Task: find the biaxial strain in the (001) plane at which the in-plane stress of FeCoCuAu (Pmm2) reached 0.703 GPa, within 0.100 GPa. Calculations were run with EAM in LAMMPS 22 Jul 2025. Only the settings -1.6, -0.8, +0.8 and +1.6 % were available for runs.

First run at −1.6 %: −1.063 GPa. Since the value was too low and more stretching needs more tensile stress, the setting was moved to −0.8 %. That run gave −0.612 GPa. From a straight line through the last two points, the target lay at about +1.53 %. At +1.6 %, the nearest available setting, the result was 1.482 GPa. A linear estimate placed the target at about +0.71 %. The run was made at +0.8 % instead, as the nearest possible setting, and gave 0.702 GPa. The result lay within the tolerance, so the search stopped there.